In this example we wanted to know at which biaxial strain in the (0001) plane the strain normal to the plane of ZnO (wurtzite) reached -0.50 %, within 0.10 %. We answered this with PBEsol calculations in Quantum ESPRESSO. We could only run calculations at -1, -0.5, +0.5 and +1 %, so we limited the search to these settings.

The first run, at -1 %, gave 1.02 %. We were too high at this stage. Since a crystal that is stretched in a plane usually gets thinner across it, we moved to +0.5 %, on the side that should correct this. That run gave -0.52 %. This met the target of -0.50 % within the tolerance, so we stopped. By interpolating between the runs, we found that the value would be exactly -0.50 % at about +0.481 %.